Finding the strain along [11-20] under uniaxial stress that gives SiC (P3m1) a chosen volume per atom

The question: at which strain along [11-20] under uniaxial stress does the volume per atom of SiC (P3m1) reach 10.22 Å³, within 0.01 Å³? Calculations with Vashishta in LAMMPS 22 Jul 2025 answer it. Runs are available only at -3, -1.5, 0, +1.5 and +3 %.

At +3 %, the first run yields 10.43 Å³. So far the value is too high. We know that stretching a crystal usually gives it more volume. The search therefore moves to 0 %. The result is 10.29 Å³. Fitting a straight line to the last two runs gives about -1.5 %. So the next run is at -1.5 %. It gives 10.22 Å³. This falls within the tolerance. No further runs are needed.